For CaS (rock salt), the pressure is to be found at which the lattice thermal conductivity at 300 K equals 34.08 W/(m K) within 0.50 W/(m K). Runs are made with PBEsol in VASP. No settings other than 0, 1, 2 and 3 GPa are available for runs.

The search is begun at 0 GPa, where 27.04 W/(m K) is found.
At the outermost setting used in the first run, the value came out too low, which leaves only the settings on one side. Of these, 2 GPa is taken next and gives 34.12 W/(m K).
The target of 34.08 W/(m K) is thus reached at 2 GPa, with 34.12 W/(m K).
From interpolation between the runs, about 1.99 GPa is estimated for exactly 34.08 W/(m K).